For 10 crystals that contain carbon, the elastic constant C13 is computed one by one with CHGNet 0.3.0 using the chgnet package, until a value of 64.0 GPa within 4.0 GPa is found.

Values of the volume per atom are available for all candidates from earlier calculations. They are set out in the following table.

| candidate | volume per atom (Å³) |
|---|---|
| BaCoCO2 (P4/mmm) | 13.14 |
| CaCoCO2 (P4/mmm) | 10.59 |
| CdCO3 (R-3c) | 12.10 |
| CO2 (P4_12_12) | 7.81 |
| Y2C (R-3m) | 23.71 |
| Si2C (P3m1) | 12.63 |
| SrCoCO2 (P4/mmm) | 11.40 |
| SrFeCO2 (P4/mmm) | 12.11 |
| Lu2C (R-3m) | 21.18 |
| WC (WC type) | 10.62 |

Earlier results for crystals that contain carbon show that a larger volume per atom mostly goes with a lower elastic constant C13. This is used to guide the choice of candidates. A first calculation is made for CaCoCO2, giving 113.6 GPa. Since the result is too high, a larger volume per atom is required. The candidate BaCoCO2 (13.14 Å³) gives 64.9 GPa. The search is ended here, since this crystal is the one sought. It was found after two runs.